Finding the right share of S replaced by Te for the mean nearest-neighbour distance of Ga2SeS2 (Cc)

For Ga2SeS2 (Cc), we want a mean nearest-neighbour distance of 2.41 Å (within 0.01 Å) and ask which share of S replaced by Te gives it. Calculations with PBEsol in GPAW were used to find out. Only the settings 0, 25, 50, 75 and 100 % were possible for the runs.

The first run, at 25 %, gives 2.38 Å. The value is below the target, but from a single run we do not know in which direction to move. A second run at 50 % gives 2.41 Å. We stopped here, since this result is within the tolerance. In total the search took two runs.